At which biaxial strain in the (001) plane does the mean nearest-neighbour distance of AlFe (CsCl type) reach 2.483 Å, within 0.001 Å? Calculations with PBE in VASP 6.6.1 answer this. The available settings are -0.8, 0, +0.8 and +1.6 %, and no others can be run.

At +0.8 %, the first value is 2.495 Å. So far the result is too high. It is known that stretching a crystal usually moves its atoms apart. This points to −0.8 % as the next setting, which gives 2.483 Å. This result is close enough to the target, so no further run is needed.